Using VASP 6.6.1 with r2SCAN, a series of runs for NbFeSe4 (P-6m2) was made to locate the biaxial strain in the (0001) plane that gives a maximum atomic spin moment of 2.65 μB to within 0.01 μB. For every crystal, the structure entering these calculations had first been relaxed with rev-vdW-DF2. Only the settings -2.4, -1.2, 0, +1.2 and +2.4 % were accessible in the calculations.

The search begins at 0 %, where the result is 2.48 μB. Because the value is too low and one point alone gives no direction, the next run is placed at +1.2 %. It yields 2.58 μB. The linear estimate based on the last two runs is about +2.0 %. Running at the nearest available setting, +2.4 %, yields 2.65 μB. That is close enough to 2.65 μB, and the search concludes after three runs.

In the table that follows, each run mentioned above appears in the order in which it was performed.

```
strain (%)  max. spin moment of an atom (μB)
0                                       2.48
1.2                                     2.58
2.4                                     2.65
```